### Finding the pressure that gives PtSi (Pnma) the wanted lattice parameter b

Which pressure gives PtSi (Pnma) a lattice parameter b of 3.5487 Å, within 0.0030 Å? Calculations with PET-OMAD-S in UPET settle this. We pick the answer from 0, 4, 8 and 12 GPa, because those are the only settings we can run.

At 0 GPa, the first calculation yields 3.6076 Å. With the value too high, we turn to 8 GPa, because pressure usually shortens the lattice parameters. This run gives 3.5621 Å. A straight line through the last two runs reaches the target at about 10.4 GPa. The nearest available setting is 12 GPa, which gives 3.5485 Å. This lies within the tolerance, so the search stops here after three runs.